**Matching a target density within a set of crystals of two elements**

Which of 12 crystals of two elements has a density of 18.51 g/cm³, within 0.30 g/cm³? Candidates were calculated one after another with LDA in ABINIT.

Each candidate's mean atomic mass, known in advance, appears in the table below.

| candidate | structure | mean atomic mass (u) |
|---|---|---|
| Pt2Mo | Immm | 162.04 |
| CdF2 | fluorite | 50.14 |
| LaSb | rock salt | 130.34 |
| SnO | Pmn2_1 | 67.35 |
| TiAl | WC type | 37.42 |
| Al2O3 | R-3 | 20.39 |
| ZrO2 | Pca2_1 | 41.07 |
| TiPd | P4/mmm | 77.14 |
| PtTe2 | CdI2 type | 150.09 |
| BaF2 | P6_3/mmc | 58.44 |
| YbSe | rock salt | 126.01 |
| Mg3Sb2 | P-3m1 | 63.29 |

The choice of the next candidate was based on earlier results for crystals of two elements, in which a higher mean atomic mass mostly accompanies a higher density. The first candidate, ZrO2, gives a density of 6.23 g/cm³. With the value below the target, we turned to Pt2Mo, whose mean atomic mass is higher at 162.04 u, giving 18.38 g/cm³. With this result within the tolerance, the crystal meets the target of 18.51 g/cm³, and no further candidates were examined.